We want to find the biaxial strain in the (0001) plane at which ZnSiN2 (P3m1) has a minimum direct gap of 0.473 eV, give or take 0.010 eV. The runs use PBE in VASP 6.6.1. Keep in mind that calculations can be run only at 0, +0.75, +1.5 and +2.25 %, so the answer has to be one of these settings.

At 0 %, the first calculation gives 0.610 eV. Because the first run already sat at the end of the range and came out too high, every remaining setting lies on one side of it. We therefore continued with +1.5 % and obtained 0.480 eV. That is close enough to the target of 0.473 eV, and the search stops after two runs.